# Selecting a crystal from crystals of space group P1 that contain germanium by its Young's modulus

The task is to find, among 11 crystals of space group P1 that contain germanium, a crystal with a Young's modulus of 164 GPa to within 6 GPa. Each candidate is calculated in turn with PET-OMat-S in UPET.

The table below gives the mean nearest-neighbour distance of each candidate, taken from earlier calculations.

\begin{tabular}{lr}
\hline
candidate & mean nearest-neighbour distance (Å) \\
\hline
Co2Ni2SiGe3 & 2.3267 \\
SiGe2Pb & 2.5133 \\
Si20Ge2SnPb & 2.3931 \\
HfSi4GeN8 & 1.7679 \\
Mg4SiGe3N8 & 1.8906 \\
BeCu2GeTe3Se & 2.4065 \\
MgZnGeSnN4 & 1.9769 \\
Mg3CdSi2Ge2N8 & 1.8763 \\
Si4Ge6SnPb & 2.4554 \\
AuPtGe5Sn3 & 2.6937 \\
Si8GeSn3 & 2.4249 \\
\hline
\end{tabular}

Among crystals of space group P1 that contain germanium, a larger mean nearest-neighbour distance has mostly gone with a lower Young's modulus in earlier results, which helped direct the search. We begin with Si4Ge6SnPb, which gives 91 GPa. The value falls short of the target, so the next candidate has a smaller mean nearest-neighbour distance. This is MgZnGeSnN4, with 1.9769 Å, and it gives 188 GPa. To bring the result down, we choose a crystal with a larger mean nearest-neighbour distance, Co2Ni2SiGe3 at 2.3267 Å, which gives 168 GPa. With 168 GPa, Co2Ni2SiGe3 meets the target of 164 GPa, and the search ends after three runs.